This search looked for the biaxial strain in its plane that brought the mean nearest-neighbour distance of Ga2SeS (single layer) to 2.469 Å, within 0.002 Å, using PBE calculations in VASP. Only 0, +1.5, +3 and +4.5 % were available as settings for the runs.

The first run, at +1.5 %, gave 2.442 Å.

The value so far was too low. Since stretching a crystal usually moves its atoms apart, the next run used +4.5 %, which gave 2.470 Å. The result matched the target of 2.469 Å within the tolerance, and no further runs were made.